Crystals of space group P-3m1 that contain iridium: locating a target maximum zone-centre phonon frequency without LO shift

The target is a maximum zone-centre phonon frequency without LO shift of 257.5 cm⁻¹, within 8.0 cm⁻¹, among 12 crystals of space group P-3m1 that contain iridium. Each candidate is calculated in turn with PET-OMat-S, using UPET. The table lists the candidates with their known mean atomic masses.

```
candidate,mean atomic mass (u)
TlIr2Sn2,165.2
Co3Ni2Ir,81.1
CoIr2Si6,68.0
KIrS2,73.9
NaIrS2,69.8
Al6Co2NiIr3,76.3
Ni3IrSi2,70.7
Ni2IrSi6,53.1
TlIr2Pb2,200.6
Al6Co3AgIr2,69.3
Co6Ir,78.0
LiIrS2,65.8
```

Within crystals of space group P-3m1 that contain iridium, earlier results link a higher mean atomic mass to a lower maximum zone-centre phonon frequency without LO shift in most cases, which guides the choice of candidates. Ni2IrSi6 comes first. Its maximum zone-centre phonon frequency without LO shift is 372.3 cm⁻¹. Since the result exceeds the target, Co6Ir follows, its mean atomic mass being higher at 78.0 u. The result is 281.9 cm⁻¹. On a straight line through the previous two results, the target falls at a mean atomic mass of about 84.7 u. Next is Co3Ni2Ir (81.1 u), giving 261.8 cm⁻¹. Here the crystal that was looked for is found, and no further candidates are needed.